The question is at which biaxial strain in the (100) plane the mean nearest-neighbour distance of GeSnO4 (P2/c) reaches 1.874 Å. A tolerance of 0.001 Å is allowed. Calculations with rigid-ion Morse in LAMMPS 22 Jul 2025 answer it. We can run the calculation at -3.6, -2.4, -1.2 and 0 %, and at no other setting.

The search begins at 0 %. This gives 1.893 Å. The value so far is too high. We know that stretching a crystal usually moves its atoms apart. The next setting is therefore -1.2 %. It gives 1.883 Å. A linear estimate puts the target at about -2.3 %. The closest setting we can use is -2.4 %. This yields 1.874 Å. That lies within the tolerance. The search took three runs.